Our target is a density of 6.6 g/cm³, with a tolerance of 0.3 g/cm³, somewhere among 12 crystals that contain germanium. We calculate the candidates one by one with PBE in GPAW.

To guide the choice, here is the mean atomic mass of every candidate, known before the search.

```
candidate,structure,mean atomic mass (u)
Si4GeSnAs8,Pm,64.50
Ge4Te3S,Pm-3m,88.17
GeSb,rock salt,97.19
Si7Ge,Cm,33.65
ZrPt3Si2Ge2,Pm,109.74
Si2Ge3C5,Cm,33.41
W3Si4Ge2,Fmm2,89.90
GePb3C2,I-4m2,119.71
Mg2GeSnO6,R3,33.59
HfGeTe4,Cmc2_1,126.92
HfGeN2O,Cm,59.03
ZnAuGe2,Pmn2_1,101.90
```

To choose the next candidate, the workflow relies on earlier results for crystals that contain germanium: in these, a higher mean atomic mass mostly comes with a higher density. The first candidate is Si4GeSnAs8, and its density comes out as 4.1 g/cm³. The target lies above this result, so the search continues with GeSb, which has a higher mean atomic mass of 97.19 u. It yields 6.6 g/cm³. Since this matches 6.6 g/cm³ within the tolerance, the search ends with this crystal.